Which strain along [0001] under uniaxial stress gives Cs2O (R-3m) a band gap of 1.747 eV, within 0.005 eV? Runs with HSE06@PBE in GPAW 26.7.0 settle this. Before these calculations, the structures were relaxed with PBE. Only -2, -1, 0, +1 and +2 % may be used as settings for the runs.

Starting at 0 %, the calculation gives 1.797 eV. The result is too high. To find the direction a second run is needed: at -1 % it gives 1.799 eV.

Reversing direction, at +1 % the result is 1.750 eV. This falls within the tolerance, which ends the search.

The table below lists every run described above, in the order in which it was carried out.

```
strain (%)  band gap (eV)
0                   1.797
-1                  1.799
1                   1.750
```